Picking from crystals that contain arsenic the crystal closest to a target estimated Vickers hardness

Target: an estimated Vickers hardness of 5.1 GPa, give or take 0.1 GPa. Candidates: 12 crystals that contain arsenic. Method: MACE-MPA-0 in MACE 0.3.16, one crystal per run.

For every candidate, the mean nearest-neighbour distance is available from earlier calculations. They are listed below.

```
candidate,structure,mean nearest-neighbour distance (Å)
GaIn5As5P,P3m1,2.6211
Al2In3As5,Imm2,2.5402
B3AsPN,Cm,1.7591
Al3BAs2P2,Pmm2,2.2962
Ga3InSbAs2P,Pmm2,2.4788
AlGa2Sb2As,Imm2,2.5937
Al8In2SbAs4P5,Cm,2.4294
Al3In2SbAs4,Cm,2.5304
Al2GaSb2As,Cm,2.5529
Al4As3P,P-43m,2.4253
In4SbAsP2,R3m,2.6273
In3As2P,Imm2,2.6113
```

Earlier results on crystals that contain arsenic link the two properties. Where the mean nearest-neighbour distance is larger, the estimated Vickers hardness is mostly lower, and this guides which candidate to try.

Al3BAs2P2 first. Its estimated Vickers hardness is 6.0 GPa. Too high. So next a crystal with a larger mean nearest-neighbour distance: Al4As3P, whose mean nearest-neighbour distance is 2.4253 Å. It gives 5.8 GPa. The result is above the target, so we move to a larger mean nearest-neighbour distance. Ga3InSbAs2P has 2.4788 Å and gives 4.3 GPa. The last two results, on a straight line, point to a mean nearest-neighbour distance of about 2.4503 Å. Al8In2SbAs4P5 is closest with 2.4294 Å and gives 5.3 GPa. After four runs, the search ends without a match. The rule behind the search, together with the results, puts the mean nearest-neighbour distance of the wanted crystal between 2.4294 Å and 2.4788 Å, and no candidate we have not yet tried lies in that interval. The nearest result was for Al8In2SbAs4P5, with 5.3 GPa.